### Determination of the share of Br replaced by I at which Cs2SnPbBr6 (P4/mmm) reaches a specified mean nearest-neighbour distance

The question addressed here is what share of Br replaced by I gives Cs2SnPbBr6 (P4/mmm) a mean nearest-neighbour distance of 3.299 Å, within 0.007 Å. It is answered by a sequence of revPBE+D3(BJ) calculations in SIESTA. Calculations are available only at the following settings: 0, 16.7, 66.7, 83.3 and 100 %.

At 66.7 %, the initial calculation yields 3.280 Å. This is below the target. Since a single run does not show which direction to take, a second run is made at 16.7 %. It gives 3.156 Å. The change went the wrong way. The setting is therefore moved to the other side, to 83.3 %, where the result is 3.298 Å. With this result inside the tolerance, the search is complete after three runs.

For reference, all runs are summarised below in chronological order.

| share replaced (%) | mean nearest-neighbour distance (Å) |
|---|---|
| 66.7 | 3.280 |
| 16.7 | 3.156 |
| 83.3 | 3.298 |